## Memo: which of the crystals that contain indium meets the wanted effective hole mass

The question is which of 10 crystals that contain indium has an effective hole mass of 0.703 mₑ, within 0.020 mₑ. I calculate the effective hole mass with r2SCAN in GPAW 26.7.0, one candidate at a time.

I collected the band gap of the candidates from earlier calculations in the following table.

| candidate | band gap (eV) |
|---|---|
| ZnIn4CdSe8 (C2) | 1.42 |
| Lu3Al4InO12 (R3) | 3.91 |
| AlGaInP3 (Cm) | 1.86 |
| In4TeS3 (P2_1) | 1.48 |
| Sc2AlInN4 (Cmmm) | 1.36 |
| Al2GaInSb4 (P1) | 0.74 |
| In2Ag2Te3S (C2) | 0.57 |
| AlInBAs3 (Cm) | 0.64 |
| AlGaIn2Sb2As2 (P-4m2) | 0.37 |
| In3TlS4 (I-42m) | 0.42 |

For crystals that contain indium, earlier results link a larger band gap to a larger effective hole mass in most cases. That guided which candidate I took. The first calculation, for AlGaIn2Sb2As2, gives an effective hole mass of 0.083 mₑ. The value lies below the target, which points to a larger band gap. The next candidate is In4TeS3, with 1.48 eV, and it yields 0.699 mₑ. The result meets the target value 0.703 mₑ, so this is the crystal I was looking for.